For LiAgSi2B2 (P-3m1), the aim is a change in volume per atom of −3.863 %, within 0.300 %, by adjusting the pressure. Each run is calculated with MACE-MPA-0 in MACE. No settings other than 1.5, 3, 4.5 and 6 GPa were accessible to the calculations.

A first calculation at 6 GPa gives −8.123 %.

The value from the first run, made at an extreme setting, lies below the target. With the search thus confined to one side, 3 GPa follows and gives −4.011 %.

This lies within the tolerance, and the search ends after two runs.